# How I found the biaxial strain in the (001) plane for a chosen density in Mg3ZnO4 (Pm-3m)

To find the biaxial strain in the (001) plane that brings the density of Mg3ZnO4 (Pm-3m) to 4.440 g/cm³ (within 0.009 g/cm³), I ran a series of SCAN calculations in VASP. For this I'm restricted to runs at -1.6, -0.8, 0, +0.8 and +1.6 %.

I started at 0 % and got 4.506 g/cm³. At this point the value is too high. Since stretching a crystal usually lowers its density, I moved to +1.6 %, which gave 4.416 g/cm³. A straight line through the last two runs reaches the target at about +1.17 %. The nearest setting I can use is +0.8 %, which gives 4.462 g/cm³. I ended up bracketing 4.440 g/cm³ between +0.8 % and +1.6 %. These are adjacent settings and neither gets within the tolerance. Of the two, +0.8 % comes closest at 4.462 g/cm³, and linear interpolation puts the target at about +1.18 %.